We want to find the share of As replaced by N at which InAs (zinc blende) has a mean nearest-neighbour distance of 2.278 Å, allowing 0.010 Å either way. Each run is a calculation with PBEsol in VASP. Runs are available at 0, 25, 50, 75 and 100 % and at no other settings.

The first run, at 75 %, gives 2.251 Å.

The value is below the target, but a single run does not show the direction. A second run at 50 % gives 2.325 Å. None of the available settings gives a result within the tolerance. The target of 2.278 Å falls between the results for 50 % and 75 %, which are neighbours. The closest is 75 %, with 2.251 Å. Linear interpolation between the two results suggests the target would be met at about 66 %.